Which of 11 crystals that contain bromine has a band gap of 1.30 eV within 0.08 eV? Candidates are calculated one at a time with PBE+D3(BJ) in CP2K. Candidate formation energies from earlier calculations are tabulated below.

```
candidate,formation energy (eV/atom)
Al2BiBr (Cm),-0.15
GaCuBr4 (P2/m),-0.81
Li6BrClO2 (P4/mmm),-1.94
Zn2BiBr (R3m),-0.15
AlCuBr2Cl2 (Cm),-1.05
Cs2Pb2BrCl5 (I4/mmm),-1.65
Bi4PBrO4 (C2/m),-0.81
Al2SbBr (Cm),-0.20
Sr2BrN (R-3m),-1.49
Al2PBr (Cm),-0.41
Al2AsBr (Cm),-0.35
```

Within crystals that contain bromine, earlier results link a higher formation energy to a smaller band gap in most cases. The selection relies on this.

The first candidate is Al2PBr, with a band gap of 0.00 eV. The result is below the target, so the next candidate has a lower formation energy: AlCuBr2Cl2, at -1.05 eV/atom. It gives 1.34 eV. This crystal is the one sought. The search is complete.